**Finding a given effective electron mass among crystals that contain chlorine**

An effective electron mass of 0.242 mₑ, within 0.010 mₑ, is sought among 11 crystals that contain chlorine. The effective electron mass of each candidate is obtained separately from a PBE calculation in GPAW. The following table gives, for each candidate, the minimum direct gap obtained in earlier calculations.

```
candidate                   minimum direct gap (eV)
K2SnPbCl6 (P4/mmm)                              1.3
Li2BrCl (P4/mmm)                                5.5
CuAgCl2 (P3m1)                                  0.3
K4I3Cl (Pm-3m)                                  4.1
AlAuAsCl (R3m)                                  0.9
Cs3Tl2Cl5 (P4/mmm)                              3.7
K2Zn3P2Cl2 (Ima2)                               2.2
ZnTl2Cl4 (P2_1)                                 4.0
CsKSnCl6 (F-43m)                                2.6
CsPbCl3 (cubic perovskite)                      2.1
Ag3BrCl2 (Immm)                                 1.2
```

Earlier results for crystals that contain chlorine show that those with a larger minimum direct gap mostly have a larger effective electron mass, and this guides the choice of candidates.

The crystal CsKSnCl6 comes first, and its effective electron mass turns out to be 0.591 mₑ. Since the result lies above the target, the next candidate should have a smaller minimum direct gap. The crystal CuAgCl2, with 0.3 eV, gives 0.202 mₑ. By a linear estimate from the last two results, the target corresponds to a minimum direct gap near 0.5 eV. The closest remaining candidate is AlAuAsCl (0.9 eV), which yields 0.223 mₑ. Following a straight line through the last two results, the target should lie at a minimum direct gap of about 1.4 eV. The nearest candidate still available is K2SnPbCl6, with 1.3 eV, and it gives 0.236 mₑ. This result lies within the tolerance, and the crystal is the one sought.